At what share of Hf replaced by Zr does the mean nearest-neighbour distance of HfWN2 (P-6) reach 2.0979 Å, within 0.0005 Å? We answer this with r2SCAN calculations in VASP. Pick from 0, 33.3, 66.7 and 100 %. Those are the only settings we can run.

The first run, at 0 %, gives 2.0913 Å.

The first run sat at one end of the settings, and the value was too low. There is nowhere to go but the other way. So the next run uses 66.7 %, which gives 2.0981 Å. The search ends here, after two runs, since this result meets the target within the tolerance.